### Finding the strain along [001] under uniaxial stress that gives SrTiO3 (Amm2) a chosen mean nearest-neighbour distance

We want the strain along [001] under uniaxial stress at which SrTiO3 (Amm2) has a mean nearest-neighbour distance of 2.042 Å, give or take 0.002 Å, and find it with PBE in VASP. Only the settings -3, -1.5, 0, +1.5 and +3 % are available for runs.

Starting at 0 %, the result is 2.062 Å. This is above the target. With only one point, the direction is not yet clear, so we try +3 % next, which gives 2.041 Å. The result lies within the tolerance, which ends the search after two runs. An interpolation between the runs puts exactly 2.042 Å at roughly +2.86 %.